We search 11 crystals of space group R3m for a mean nearest-neighbour distance of 1.894 Å, within 0.020 Å, running PBE in the unnamed code on a single candidate at each step.

The following table gives the mean atomic mass of the candidates, known before the search.

| candidate | mean atomic mass (u) |
|---|---|
| ZnInTlO4 | 64.1 |
| Mg2Zn2Te3Se | 80.1 |
| Ga4P3N | 48.2 |
| TiWSiC | 68.0 |
| ZnS | 48.7 |
| Si4GeC5 | 24.5 |
| SiGe2Sn | 73.0 |
| Si3Ge3Pb2C2 | 74.1 |
| AlCuSeS | 50.4 |
| CdRuBiP | 113.4 |
| ZnCdTe2 | 108.2 |

Among crystals of space group R3m, a higher mean atomic mass mostly goes with a larger mean nearest-neighbour distance, according to earlier results. The search uses this to choose among the candidates.

We start with AlCuSeS, which gives 2.286 Å.

To bring the result down toward the target, we choose a lower mean atomic mass: Si4GeC5 with 24.5 u, giving 1.904 Å.

This crystal matches the target of 1.894 Å, so no further candidate is needed.